We look for a mean nearest-neighbour distance of 2.252 Å, to within 0.040 Å, among 11 crystals that contain barium, calculating the candidates one by one with MS2 in GPAW. Each candidate comes with a known mean atomic mass, as listed below.

| candidate | structure | mean atomic mass (u) |
|---|---|---|
| BaAlGeH | P3m1 | 59.49 |
| BaHg | CsCl type | 168.96 |
| BaCuAs | P-6m2 | 91.93 |
| Ba2TlPCl2 | P-6m2 | 96.82 |
| BaLiAs | P-6m2 | 73.06 |
| BaCd2As2 | P-3m1 | 102.40 |
| BaLiF3 | cubic perovskite | 40.25 |
| BaSnO3 | cubic perovskite | 60.81 |
| BaSrHf2O6 | Fm-3m | 67.79 |
| BaB6 | Pm-3m | 28.88 |
| BaGaGeH | P3m1 | 70.17 |

Earlier results for crystals that contain barium show that those with a higher mean atomic mass mostly have a larger mean nearest-neighbour distance, and we use this to guide the choice. For the first candidate, BaCd2As2, the calculation gives 2.850 Å. The value is too high. BaAlGeH has a lower mean atomic mass, namely 59.49 u, so it comes next, giving 2.150 Å. Going by a linear estimate through the last two results, the target lies at a mean atomic mass near 65.74 u. Among the remaining crystals, BaSrHf2O6 is closest with 67.79 u, and it gives 2.246 Å. Its value matches the target of 2.252 Å within the tolerance, so this is the crystal the search was meant to find.